The aim is to find the share of Sn replaced by Pb at which the density of CdSn3S4 (Pm-3m) equals 7.33 g/cm³ to within 0.10 g/cm³. Calculations were performed with PBEsol in VASP 6.6.1. Calculations are available only at 0, 33.3, 66.7 and 100 %.

At 66.7 %, the first calculation yields 6.76 g/cm³.
The result lies below the target. A second run at 100 %, needed to establish the direction, gives 7.37 g/cm³.
This is within the tolerance, and the search ends after two runs.